**Screening crystals that contain nitrogen for a given mean nearest-neighbour distance**

Question: which of 17 crystals that contain nitrogen reaches a mean nearest-neighbour distance of 2.00 Å, within 0.03 Å? Candidates are taken one by one and calculated with LDA in the unnamed code. We already have the mean atomic mass for all candidates, as listed here.

| candidate | structure | mean atomic mass (u) |
|---|---|---|
| HfW2MoN4 | Pm | 87 |
| Zr2CN | P4/mmm | 52 |
| Al3InP2N2 | R3m | 36 |
| VWCN | Pmn2_1 | 65 |
| ZrHf2Ti2N5 | R3m | 61 |
| Ta2N | P-31m | 125 |
| TiSi5N8 | I-4 | 21 |
| SiGe3N4O2 | P1 | 33 |
| Hf3TiN4 | Pm-3m | 80 |
| B4PN3 | Pmm2 | 15 |
| Mn2CrGaN | P4/mmm | 49 |
| HfTaV4N6 | P3m1 | 54 |
| AlB3N4 | P-6m2 | 14 |
| Ru2SN | Pmm2 | 62 |
| Ti2CN | P4/mmm | 30 |
| Hf2CN | P4/mmm | 96 |
| Y3GaInN5 | R3m | 52 |

In previous results for crystals that contain nitrogen, the mean nearest-neighbour distance is mostly larger when the mean atomic mass is higher. That trend guides which candidate to try. First calculated: HfTaV4N6, giving 2.07 Å. Above the target. Next is Mn2CrGaN, with a mean atomic mass of 49 u, which is lower. The calculation gives 2.00 Å. Since this lies within the tolerance, the search ends with this crystal.